The task: find the biaxial strain in the (001) plane at which LiCl (rock salt) has a band gap of 6.076 eV, within 0.020 eV. We use LDA in Quantum ESPRESSO 7.5 for each run. The geometry of each crystal was relaxed earlier, using PBEsol. Only a fixed set of settings can be run: -2, -1, 0, +1 and +2 %.

We start at 0 %. The result is 6.211 eV. Too high. We do not yet know which way the setting should move. A second run at -2 % gives 6.319 eV. Using a straight line through the last two runs, we expect the target near +2.5 %. The closest setting is +2 %, and it gives 6.022 eV. A straight line through the last two runs reaches the target at about +1.3 %. The nearest available setting is +1 %. It gives 6.118 eV. Here the search ends without a match. Between the neighbouring settings +1 % and +2 %, the results bracket 6.076 eV. Neither is close enough. The closer one is +1 %, at 6.118 eV. A straight-line estimate puts the target at roughly +1.4 %.